At what biaxial strain in the (0001) plane does the mean nearest-neighbour distance of CaPbF4 (R-3m) come to 2.3861 Å, to within 0.0004 Å? I looked for it with PBEsol, run in ABINIT 10.8.3. The settings available to me are -2, -1, 0, +1 and +2 %, and nothing in between.

I started at +2 %. That gives 2.3893 Å. Right now the value is too high. Since stretching a crystal usually moves its atoms apart, I moved to 0 %. The value there is 2.3837 Å. From the last two runs, a linear estimate gives about +0.9 %. The closest available choice is +1 %. The result there is 2.3862 Å. That result meets the target within the tolerance. No further runs are needed.

The table below lists every run in the order it was done.

```
strain (%)  mean nearest-neighbour distance (Å)
2                                        2.3893
0                                        2.3837
1                                        2.3862
```